Task: find the strain along [111] under uniaxial stress at which ZrCu (CsCl type) has a density of 7.25 g/cm³, give or take 0.01 g/cm³. Each run uses MACE-MPA-0 in MACE. Only a fixed set of settings is allowed: 0, +1.5, +3 and +4.5 %.

The first run is at 0 %. It gives 7.34 g/cm³. So far the value is too high. Since stretching a crystal usually lowers its density, the search moves to +1.5 %. The result is 7.30 g/cm³.

A linear estimate from the last two points puts the target near +3.4 %. We run at +3 %, the closest setting on offer, and get 7.25 g/cm³. The target is met, so the search finishes.